Which of 12 crystals of space group R-3m has a band gap of 1.753 eV, within 0.200 eV, is determined by calculating the band gap for one candidate at a time with HSE06 in VASP 6.6.1. Structural relaxation had been carried out separately, with LDA, prior to these calculations.

The mean atomic mass is already known for each candidate and is listed below.

| candidate | mean atomic mass (u) |
|---|---|
| Al4Ge | 36 |
| ScAlN2 | 25 |
| B4C | 11 |
| Ca2Pt3O8 | 61 |
| K2BrCl | 48 |
| Sb | 122 |
| Ga4Ge | 70 |
| KTlTeCl6 | 65 |
| Ba2Pt3O8 | 76 |
| Li5Br2Cl3 | 30 |
| InAlN2 | 42 |
| As | 75 |

The choice is guided by earlier results for crystals of space group R-3m, in which a higher mean atomic mass mostly came with a smaller band gap.

For KTlTeCl6, the first candidate, a band gap of 3.062 eV is obtained.

As the last value lies above the target, Ba2Pt3O8, with a higher mean atomic mass of 76 u, follows. It yields 1.871 eV.

The target of 1.753 eV is met, so this is the crystal that was looked for.